Selecting among crystals that contain vanadium by their shear modulus

Which of 12 crystals that contain vanadium has a shear modulus of 116.86 GPa, within 3.00 GPa? The shear modulus was calculated for one candidate at a time with MACE-MPA-0 in MACE.

The following table lists the formation energy of each candidate, taken from earlier calculations.

```
candidate   structure  formation energy (eV/atom)
TiVN           P4/nmm                     −1.2073
VNiPt            Imm2                     −0.4253
Ti3VSi4          Pmmm                     −0.4685
Nb2V2CN3         Imm2                     −0.7277
VBeN2        P6_3/mmc                     −0.7249
HfTi3VN5           Cm                     −1.6377
LuVIn            Fmm2                      0.0705
TaVC            P-3m1                     −0.5300
V4Fe7RhSi4      P-43m                     −0.5021
V2Zn3Al3         C222                     −0.1149
V5WN6            C2/m                     −0.8541
VWB4             Pmma                     −0.4301
```

Within crystals that contain vanadium, the formation energy and the shear modulus have mostly moved in opposite directions in earlier results, those with a higher formation energy having a lower shear modulus. The next candidate is chosen accordingly.

For HfTi3VN5, the first candidate, the calculated shear modulus is 136.26 GPa. The value lies above the target. TiVN, whose formation energy is higher at −1.2073 eV/atom, is therefore calculated next and gives 118.81 GPa. This is the crystal that was looked for, and the search concludes after two runs.